For ZrNCl (single layer), the biaxial strain in its plane is sought at which its minimum direct gap comes to 1.52 eV, within 0.02 eV, by means of WC calculations performed with SIESTA. Calculations are available only at -2.4, -1.2, 0, +1.2 and +2.4 %, so the answer can be given only in terms of these settings.

A first calculation at 0 % gives a value of 1.73 eV.

The value lies above the target, but one run alone cannot show which way to go, and a second run at -2.4 % therefore follows. It gives 1.97 eV.

From a straight line through the last two results, the target should be reached at about +2.1 %, and the run at the nearest available setting, +2.4 %, yields 1.53 eV.

This falls within the tolerance around the target of 1.52 eV, so the search closes after three runs.